Crystals of space group R3m: search for a given effective hole mass

We searched 8 crystals of space group R3m for one with an effective hole mass of 0.140 mₑ (within 0.020 mₑ). Candidates were calculated one after another with MS2 in VASP 6.6.1. All calculations started from structures that had been relaxed with PBE+D3(BJ).

From earlier calculations we had the following values of minimum direct gap for the candidates.

| candidate | minimum direct gap (eV) |
|---|---|
| ScSbTeSe2 | 1.210 |
| ScBiTe2Se | 0.632 |
| WS2 | 1.979 |
| GaInSe2 | 0.692 |
| ZnPbSe2 | 0.825 |
| LuAgNF | 1.032 |
| SbAsTeSe2 | 0.361 |
| BiSbTeSe2 | 0.436 |

The choice followed earlier results for crystals of space group R3m, in which a larger minimum direct gap was mostly accompanied by a larger effective hole mass. The search began with ZnPbSe2. Its effective hole mass was 0.420 mₑ. This was too high, so a crystal with a smaller minimum direct gap came next: GaInSe2, whose minimum direct gap is 0.692 eV. It gave 0.208 mₑ. Joining the last two results by a straight line gave a minimum direct gap of about 0.649 eV. We took ScBiTe2Se, the nearest remaining candidate at 0.632 eV, and got 0.148 mₑ. It was within the tolerance, so this crystal was the one sought and the search stopped.